Finding the pressure that gives Ni8SiGe3 (Imm2) a chosen mean nearest-neighbour distance

For Ni8SiGe3 (Imm2), we search for the pressure that gives a mean nearest-neighbour distance of 2.3012 Å within 0.0020 Å. The calculations use PBEsol in VASP 6.6.1. The available settings are 0, 3, 6 and 12 GPa, and no others.

A first calculation at 0 GPa gives 2.3399 Å.

The value so far is too high. Since pressure usually brings the atoms closer together, the next run moves to 6 GPa, which gives 2.3189 Å.

A straight line through the two latest results crosses the target near 11.1 GPa. We therefore calculate at 12 GPa, the nearest setting, and get 2.3004 Å.

The result meets the target within the tolerance, and the search stops after three runs.